The question is which of 14 films that contain arsenic reaches a density of states near the Fermi level of 0.76 states/eV per atom, to within 0.03 states/eV per atom. Each candidate is calculated separately with PBEsol, using GPAW. Earlier calculations give the mean nearest-neighbour distance of each candidate, as listed below.

```
candidate       crystal structure                    film  mean nearest-neighbour distance (Å)
MoAs2(100)                   C2/m                  15.8 Å                                 2.54
BaCo2As2(101)              I4/mmm                   3.7 Å                                 2.47
In2AsP(11-20)                R-3m                   3.9 Å                                 2.55
BaCu2As2(101)                   –  8 Å, As at the surface                                 2.55
Mn2AsP(010)                Pmc2_1                  11.8 Å                                 2.27
BiAs(100)                    C2/m                  14.4 Å                                 2.70
TaNb3AsP3(010)                 Cm                   5.0 Å                                 2.44
Mo2AsP(100)                Pmn2_1                   6.5 Å                                 2.39
Li3As(111)             Cu3Au type                   9.1 Å                                 2.69
SrNiCuAs2(100)              I-4m2                   6.2 Å                                 2.49
Y2Al3As2(001)                C2/m                  14.0 Å                                 2.73
PtAs2(001)                   C2/m                   5.5 Å                                 2.48
KCo2SbAs(100)                I4mm                   3.8 Å                                 2.52
BaPtAs(001)                 P2_13                   6.7 Å                                 2.66
```

Earlier results for films that contain arsenic show that those with a larger mean nearest-neighbour distance mostly have a lower density of states near the Fermi level. This rule guides the choice of the next candidate. Starting with BaCu2As2(101), we obtain 0.47 states/eV per atom. The value is short of the target, so a crystal with a smaller mean nearest-neighbour distance comes next. For TaNb3AsP3(010), with 2.44 Å, the result is 0.67 states/eV per atom. Linear estimate: a mean nearest-neighbour distance of about 2.39 Å. Nearest candidate left: Mo2AsP(100), with 2.39 Å. Result: 0.78 states/eV per atom. This result is within the tolerance, so this is the crystal being sought.